# Finding the biaxial strain in the (0001) plane that gives Ga4Te3S (P3m1) a target volume per atom

For Ga4Te3S (P3m1), the volume per atom should come to 26.57 Å³, within 0.06 Å³. Calculations with PBE+D3(BJ) in VASP determine the biaxial strain in the (0001) plane needed. Calculations are available only at the following settings: -3, -2, -1 and 0 %.

At 0 %, the result is 27.78 Å³. The value so far is too high. Since stretching a crystal usually gives it more volume, the next run moves to -1 %, which gives 27.39 Å³. A straight line through the last two runs reaches the target at about -3.1 %. The nearest available setting is -3 %, which gives 26.60 Å³. Here the result meets the tolerance, and the search ends.